# Selection by bulk modulus among crystals of space group Cm

Target for this search: a bulk modulus of 153.8 GPa, within 3.0 GPa, among 11 crystals of space group Cm. The candidates are calculated one by one with PET-OMAD-S in UPET. Earlier calculations provide the volume per atom for every candidate, as given in the following table.

```
candidate,volume per atom (Å³)
Si8Ge6SnC,20.217
Al2In3SbN4,16.033
Al4Ga2Sb3As3,25.714
Bi2Sb2Te5Se,31.730
Zn2CdHgP2BrCl,25.136
SiGe2Sn3C6,13.628
Hg4TeSe2S,29.245
Cu2HgSiTeSeS2,21.573
AlIn2AsP2,24.473
Ga4SbAs2P,23.353
Ga2In2AsN3,15.880
```

The choice is guided by a trend seen in earlier results for crystals of space group Cm: where the volume per atom is larger, the bulk modulus is mostly lower.

The first calculation, for Al2In3SbN4, yielded 113.9 GPa.

As the value is too low, the search moved to a smaller volume per atom, choosing SiGe2Sn3C6 (13.628 Å³). The calculation gave 152.7 GPa.

This identifies the crystal in question, and no further candidates were examined.